Here we go through 12 films that contain nitrogen, calculating the electron affinity of one at a time with PBEsol in Quantum ESPRESSO, until one reaches 3.700 eV within 0.070 eV.

The table below lists the band gap of each candidate, taken from earlier calculations.

| candidate | crystal structure | film | band gap (eV) |
|---|---|---|---|
| InBSbN(11-20) | P3m1 | 7.2 Å | 0.20 |
| GaN(110) | zinc blende | 9.5 Å | 1.62 |
| Sc2AlIn2N5(100) | – | 9 Å, Al at the surface | 0.22 |
| CaGeN2(110) | I-42d | 7.7 Å | 2.02 |
| Al5AsP2N2(11-20) | R3m | 3.6 Å | 1.83 |
| Sc2AlN3(001) | Immm | 18.3 Å | 0.60 |
| BN(10-10) | wurtzite | 8.8 Å | 3.70 |
| In3As2N(11-20) | P3m1 | 4.0 Å | 1.45 |
| B10As2P3N5(11-20) | – | 7 Å, As at the surface | 0.22 |
| Y2Sc3N5(100) | C2/m | 19.0 Å | 0.31 |
| In3AsN2(100) | Imm2 | 7.5 Å | 0.60 |
| YScAl2N4(11-20) | R-3m | 4.7 Å | 0.43 |

Earlier work on films that contain nitrogen shows that their electron affinities mostly fall as their band gaps grow, so the band gap of a candidate is a fair guide to its electron affinity.

1. First we calculate B10As2P3N5(11-20) and obtain 4.632 eV.
2. The result is above the target. Next is In3As2N(11-20), with a larger band gap of 1.45 eV, which gives 3.838 eV.
3. A straight line through the last two points reaches the target at a band gap near 1.66 eV. The best match left is GaN(110), with a band gap of 1.62 eV, which gives 4.225 eV.
4. With GaN(110), we moved away from the target, which the rule of thumb did not predict. The band gap alone does not decide the outcome. The search continues. Since the value is too high, we move to Al5AsP2N2(11-20), which has a larger band gap (1.83 eV). The result is 3.655 eV.

This crystal meets the target of 3.700 eV, so the search stops after four runs.